## Finding the biaxial strain in the (001) plane that gives Zr4CN3 (Cmmm) its wanted volume per atom

This search asks at which biaxial strain in the (001) plane Zr4CN3 (Cmmm) reaches a volume per atom of 12.373 Å³, within 0.020 Å³. VASP with PBE supplies the values. Only the settings -0.75, 0, +0.75 and +1.5 % are available for a run, and the search stays within them.

The first run, at +0.75 %, gives 12.505 Å³. At this point the value is too high. The next run uses −0.75 %, because stretching a crystal usually gives it more volume, and it gives 12.252 Å³. A straight line through the last two runs reaches the target at about −0.03 %. The nearest available setting is 0 %, and it gives 12.377 Å³. The result falls within the tolerance, which completes the search.